### Searching crystals that contain tellurium for a chosen longitudinal speed of sound

In this example we search among 8 crystals that contain tellurium. The goal is a longitudinal speed of sound of 3.55 km/s, within 0.07 km/s. We run PET-OMAD-S calculations in UPET, one candidate after another. For each candidate, the mean nearest-neighbour distance has been calculated before. These values are collected below.

| candidate | structure | mean nearest-neighbour distance (Å) |
|---|---|---|
| Zr8TeSe3N8 | Imm2 | 2.294 |
| Mg3TeS2 | P3m1 | 2.496 |
| Zn5CdTeSe3S2 | Cm | 2.408 |
| SnPb3Te3Se | P4/mmm | 3.104 |
| Pb3TeSe2 | P-3m1 | 3.084 |
| Cd4TeSeS2 | Amm2 | 2.580 |
| Cd4TeSe2S | P-42m | 2.603 |
| Zn4BeTe5 | I-4m2 | 2.577 |

We can use earlier results for crystals that contain tellurium. In these, a larger mean nearest-neighbour distance usually comes with a lower longitudinal speed of sound. So the mean nearest-neighbour distance helps us choose.

Let us begin with Zn5CdTeSe3S2. Its longitudinal speed of sound is 4.27 km/s. The result is above what we want. We turn to Cd4TeSe2S, which has a larger mean nearest-neighbour distance of 2.603 Å. Its calculation gives 3.54 km/s. This is the crystal we were looking for. The search stops here.